Target: a band gap of 3.5 eV, within 0.2 eV, among 14 films that contain bromine. Candidates are computed one by one using PBE in VASP. Below are the mean nearest-neighbour distances of the candidates, as found in earlier calculations.

| candidate | crystal structure | film | mean nearest-neighbour distance (Å) |
|---|---|---|---|
| Cs2RbBr3(001) | – | 10 Å, Cs at the surface | 3.42 |
| Li2BrCl(110) | P4/mmm | 10.7 Å | 2.54 |
| Si3Br(111) | – | 10 Å, H-capped, Br at the surface | 2.30 |
| Mg3Br4F2(100) | I4/mmm | 15.7 Å | 2.28 |
| CsLiBr2(100) | P4/nmm | 10.5 Å | 2.79 |
| Rb2BrCl(110) | P4/mmm | 8.7 Å | 3.47 |
| Ni4As2IBr(11-20) | – | 8 Å, Br at the surface | 2.37 |
| K2BrCl(110) | P4/mmm | 13.1 Å | 3.22 |
| Cd2AsBr(11-20) | P3m1 | 4.5 Å | 2.60 |
| Cs2PtBr4F2(110) | – | 8 Å, F at the surface | 2.52 |
| CsRbSnBr6(110) | F-43m | 3.9 Å | 2.87 |
| Ge4Br(0001) | – | 13 Å, H-capped, Br at the surface | 2.43 |
| Ca2BrF3(010) | – | 8 Å, Br at the surface | 2.37 |
| K2PtBr6(111) | Fm-3m | 18.3 Å | 2.75 |

Earlier results show that, for films that contain bromine, the band gap is mostly larger when the mean nearest-neighbour distance is larger. This guides which candidate comes next.

1. The first candidate is Li2BrCl(110), with a band gap of 5.3 eV.
2. Since the value is too high, we pick Mg3Br4F2(100) with its smaller mean nearest-neighbour distance (2.28 Å) and obtain 3.5 eV.

That is within tolerance. This crystal is the one looked for, and the search ends.